Which pressure brings AlIr (CsCl type) to the target Fermi velocity?

Here we search for the pressure at which the Fermi velocity of AlIr (CsCl type) equals 3.969 ×10⁵ m/s to within 0.009 ×10⁵ m/s, using PBE in Elk 10.4.9. Before these calculations, all structures were relaxed with r2SCAN. Calculations are only available at the following settings: 0, 2, 4 and 8 GPa.

The first run, at 0 GPa, gives 3.929 ×10⁵ m/s. A first run at the outermost setting gave a value that was too low. The only way to go from there is toward the other end, so we tried 4 GPa next and got 4.018 ×10⁵ m/s. A linear estimate based on the last two runs gives about 1.8 GPa. The closest available choice is 2 GPa, which yields 3.974 ×10⁵ m/s. With that, the result is within the tolerance and the search is done.